## Finding the thickness of a hydrogen-capped film with (001) faces that gives Ge (diamond) a chosen band gap

The task here is to find the thickness of a hydrogen-capped film with (001) faces that brings the band gap of Ge (diamond) to 1.599 eV, with a tolerance of 0.050 eV. The answer comes from calculations with r2SCAN using the unnamed code. Calculations are available only at the following settings: 4.3, 5.7, 7.1 and 8.5 Å.

A first run at 4.3 Å yields 2.630 eV. Since the first run already sat at one end of the range of settings and its value was too high, the remaining candidates all lie on one side of it. Of these, 5.7 Å comes next, and it gives 2.302 eV.

The change was in the right direction but not large enough. So we move further, to 8.5 Å, which gives 1.614 eV. With this, the target of 1.599 eV is met within the tolerance, and the search is complete.